**Adjusting biaxial strain in the (0001) plane to reach a target density in Mo4Te3SeS4 (P3m1)**

The aim of this series is to determine at which biaxial strain in the (0001) plane the density of Mo4Te3SeS4 (P3m1) reaches 6.49 g/cm³, within 0.01 g/cm³. Calculations with rev-vdW-DF2 in VASP are used to answer this. Calculations can be carried out only at the following settings: -1, -0.5, 0, +0.5 and +1 %.

The initial run was made at −1 % and produced 6.59 g/cm³.

The value obtained so far is too high. Since stretching a crystal usually lowers its density, the next run was made at −0.5 %, which gives 6.53 g/cm³.

On a straight-line estimate through the last two results, the target lies at about −0.17 %. The next run was therefore made at 0 %, the nearest possible setting, and gave 6.48 g/cm³.

This value agrees with the target of 6.49 g/cm³ within the tolerance, and the search ends here.